Using UPET 0.3.1 at the PET-OMAD-S level, we search for the biaxial strain in its plane that brings the film height of WTe2 (single layer) to 3.61 Å within 0.01 Å. Runs are available at 0, +1, +2 and +3 % and at no intermediate values.

We start at 0 % and obtain 3.64 Å.

Starting from the outermost setting produced a result that was too high. This leaves one side of the range, and +2 % is tried next, giving 3.58 Å.

Next comes +1 %, the setting closest to the linear estimate of about +1.0 %. It gives 3.61 Å.

Agreement with the target of 3.61 Å is within the tolerance, which concludes the search after three runs.